This workflow searches 12 crystals with the Heusler structure for one whose lattice parameter a equals 5.38 Å to within 0.04 Å, calculating candidates one after another with PET-OMat-S in UPET 0.3.1.

For all candidates the mean atomic mass is known in advance, as the following table shows.

| candidate | mean atomic mass (u) |
|---|---|
| CuAg2Sn | 99.5 |
| Li2CuSn | 49.0 |
| CrCo2Si | 49.5 |
| TiRe2Mo | 129.1 |
| BeCo2Si | 38.7 |
| Hf2CoPd | 130.6 |
| TiAl2Co | 40.2 |
| Al2CoAg | 55.2 |
| Li2LaPb | 90.0 |
| TiNbRu2 | 85.7 |
| Ti2CrPt | 85.7 |
| Sc2ZnPd | 65.4 |

For crystals with the Heusler structure, a higher mean atomic mass has mostly been found together with a larger lattice parameter a in earlier results. The search uses this to decide which candidate to calculate next.

1. For TiAl2Co, the first crystal calculated, the lattice parameter a is 6.06 Å.
2. Since the result lies above the target, a crystal with a lower mean atomic mass is taken next: BeCo2Si, at 38.7 u, which gives 5.36 Å.

The result matches the target of 5.38 Å within the tolerance, so the search stops with this crystal.